**Finding a crystal of the required minimum direct gap among crystals with the rock-salt structure**

The question is which of 16 crystals with the rock-salt structure has a minimum direct gap of 0.80 eV, to within 0.20 eV. The minimum direct gap is calculated for one candidate at a time with WC in FLEUR MaX-R8.1. The geometries used here come from an earlier relaxation with PBE.

Known values of mean atomic mass for all candidates:

| candidate | mean atomic mass (u) |
|---|---|
| GeTe | 100.11 |
| KBr | 59.50 |
| AgBr | 93.89 |
| LiH | 3.97 |
| BaO | 76.66 |
| AgI | 117.39 |
| RbF | 52.23 |
| NaCl | 29.22 |
| PbTe | 167.40 |
| PbS | 119.63 |
| LiBr | 43.42 |
| ZnO | 40.69 |
| TlI | 165.64 |
| AlN | 20.49 |
| MgTe | 75.95 |
| CaS | 36.07 |

For crystals with the rock-salt structure, earlier data show a smaller minimum direct gap mostly accompanying a higher mean atomic mass. That trend informs which candidate comes next.

Starting with AgI: 2.12 eV.

Too high. Moving to a higher mean atomic mass, we try TlI (165.64 u), which gives 2.11 eV.

As the result is above the target, the next candidate should have a higher mean atomic mass. PbTe, at 167.40 u, comes out at 0.74 eV.

This crystal is the one sought, and the search ends.